## Finding the biaxial strain in the (0001) plane that gives AlGaO3 (R3c) the wanted minimum direct gap

Question: which biaxial strain in the (0001) plane brings the minimum direct gap of AlGaO3 (R3c) to 4.012 eV, within 0.020 eV? We use PBE+D3 calculations in SIESTA to find out. Structure relaxation was a separate step. It used another method, PBE. Pick the setting from this list: -3, -2, -1 and 0 %. Other values cannot be run.

The search starts at 0 %, with a result of 3.684 eV.

The result of the first run, at an end setting, is too low. This leaves settings on one side only. So −2 % is the next choice. It gives 3.920 eV.

A straight line through the last two runs reaches the target at about −2.8 %. The nearest available setting is −3 %. It gives 4.020 eV.

That meets the target of 4.012 eV. No more runs are needed.